## Finding the strain along [11-20] under uniaxial stress that gives ScCuTe2 (P3m1) the wanted mean nearest-neighbour distance

This part concerns ScCuTe2 (P3m1). Using PET-OMat-S+D3(BJ) calculations in UPET, I search for the strain along [11-20] under uniaxial stress at which its mean nearest-neighbour distance is 2.6219 Å, give or take 0.0008 Å. My runs are restricted to -2, -1, 0, +1 and +2 %.

At 0 % I get 2.6238 Å. The value so far was too high. Since stretching a crystal usually moves its atoms apart, I moved to −1 %, on the side this points to, and obtained 2.6198 Å. No setting meets the tolerance. The target of 2.6219 Å lies between the results for −1 % and 0 %, which are neighbours among the available settings, but neither result is close enough. The closer of the two is 0 %, at 2.6238 Å. A straight line between the two results reaches the target at about −0.5 %.